The search covers 9 films that contain silicon. The goal is an ionisation energy of 4.72 eV, within 0.02 eV. Each candidate is calculated in turn with PW91 in VASP 6.6.1. All calculations start from structures relaxed with PBE.

Earlier calculations give the band gap for each candidate. They are listed below.

| candidate | crystal structure | film | band gap (eV) |
|---|---|---|---|
| SiGe3(10-10) | P6_3mc | 7.0 Å, H-capped | 1.0 |
| SiC(10-10) | P6_3mc | 10.7 Å, H-capped | 2.6 |
| SiO2(001) | P4_12_12 | 8.9 Å | 3.5 |
| SiGe5(100) | Imm2 | 8.1 Å, H-capped | 1.0 |
| TiSiC2(11-20) | P3m1 | 8.0 Å | 0.7 |
| MgSiN2(100) | Pna2_1 | 13.3 Å | 2.2 |
| Si3GeC2(100) | C2 | 10.2 Å | 0.2 |
| Mg2ZnSi3N6(010) | Cm | 9.2 Å | 1.4 |
| Si2Sn(11-20) | P3m1 | 8.3 Å, H-capped | 1.2 |

For films that contain silicon, earlier results link band gap and ionisation energy. A larger band gap usually comes with a higher ionisation energy. The next candidate is chosen on this basis. SiC(10-10) goes first and gives 5.05 eV. The value is too high. So the next pick is MgSiN2(100), whose band gap is smaller, at 2.2 eV. It gives 4.82 eV. The result lies above the target. Next is Mg2ZnSi3N6(010), with a smaller band gap of 1.4 eV. It gives 4.83 eV. This is a step away from the target, contrary to the rule of thumb. The band gap of Mg2ZnSi3N6(010) did not predict it well. The search continues. To bring the value down, the search moved to a smaller band gap: Si2Sn(11-20), with 1.2 eV, gave 4.73 eV. This crystal matches the target. The search ends after four runs.